For Al4NiCu3 (P4/mmm), we look for the share of Al replaced by In at which the distance to the site's neighbours comes to 2.7783 Å, within 0.0080 Å. Each run is a calculation with PBEsol in VASP 6.6.1. Calculations are available only at the following settings: 0, 6.25, 12.5 and 25 %.

A first run at 25 % yields 2.8785 Å. Since the first run already sat at one end of the range of settings and its value was too high, the remaining candidates all lie on one side of it. Of these, 12.5 % comes next, and it gives 2.7974 Å. The change was in the right direction but not large enough. So we move further, to 6.25 %, which gives 2.7782 Å. The result lies within the tolerance, so no further runs are needed. An interpolation between the runs places a value of exactly 2.7783 Å at roughly 6.28 %.